## Which biaxial strain in the (001) plane sets the mean nearest-neighbour distance of YNiC2 (Amm2) to a given value

The aim is the biaxial strain in the (001) plane at which YNiC2 (Amm2) has a mean nearest-neighbour distance of 1.8159 Å (tolerance 0.0003 Å). Runs were done with PET-OMAD-S in UPET. The setting can only take the values -3, -2, -1 and 0 %.

I began at −1 % and got 1.8151 Å. The last value is too low, and stretching a crystal usually moves its atoms apart. The next setting is therefore 0 %, with a result of 1.8166 Å. The target of 1.8159 Å falls between the results for −1 % and 0 %, which are adjacent settings, and both miss it by more than the tolerance. Best available: 0 %, giving 1.8166 Å. A straight line between the two reaches the target near −0.5 %.